**Control of the change in volume per atom of Ag2SnPbO4 (P-6m2) by pressure**

Calculations with PET-OMAD-S in UPET 0.3.1 were used to find the pressure at which Ag2SnPbO4 (P-6m2) has a change in volume per atom of -9.53 %, within 0.30 %. Only the settings 3, 6, 9 and 12 GPa can be computed.

The initial run at 6 GPa resulted in -5.49 %. Since one run alone gives no direction and the value was too high, a second run followed at 3 GPa. It yielded -2.98 %.

The last two runs define a straight line that meets the target at roughly 10.8 GPa. The nearest setting we could use was 12 GPa, and it gave -9.53 %. The run at 12 GPa gave -9.53 %, which meets the target of -9.53 %. The search took three runs.